### Screening of crystals that contain indium for a specified band gap

Among 10 crystals that contain indium, a crystal with a band gap of 1.49 eV, within 0.09 eV, was sought by calculating the band gap of one candidate after another with LAK in VASP 6.6.1. The atomic positions and cell shapes had been optimized beforehand with r2SCAN. The mean atomic mass of each candidate is already known and is listed in the following table.

```
candidate,structure,mean atomic mass (u)
InB5Sb4As2,P3m1,67.1
In4Ni3Ag,Im-3m,92.9
InAgW2O8,P2/c,59.9
ScGaIn2N4,I-4m2,50.0
Sc3AlInN5,R3m,34.7
In4GeSb2Te,I-42m,112.9
GaIn4As5,R3m,90.4
InHO2,Pmn2_1,37.0
Al4In2BiAs4P,P3m1,73.1
LiIn,R-3m,60.9
```

The choice was guided by earlier results for crystals that contain indium, in which a higher mean atomic mass usually accompanied a smaller band gap. Starting with InB5Sb4As2, the calculation gives a band gap of 0.00 eV. The value being too low, the search turns to Sc3AlInN5, which has a lower mean atomic mass (34.7 u). Its calculated value is 1.50 eV. This crystal is therefore the one that was sought, and the search ended there.